The lattice parameter c of HC2 (P2_1/c) is to be brought to 14.4392 Å, within 0.0700 Å, by adjusting the pressure. All runs use HSE06+D3 in VASP. Calculations are available only at the following settings: 0, 2, 4 and 6 GPa.

A first calculation is made at 0 GPa, with the result 15.7952 Å.

At this stage the result is too high. It is known that pressure usually shortens the lattice parameters. The search therefore moves to 2 GPa, where the value is 15.0966 Å.

From the last two runs, a linear estimate puts the target at approximately 3.9 GPa. The nearest setting that can be used is 4 GPa, which gives 14.6354 Å.

Moving further in the same direction, the next run is made at 6 GPa, with the result 14.3079 Å.

Although the target of 14.4392 Å lies between the results for the neighbouring settings 4 GPa and 6 GPa, neither is within the tolerance. The closest result belongs to 6 GPa, namely 14.3079 Å. By linear interpolation, the target would be reached at approximately 5.2 GPa.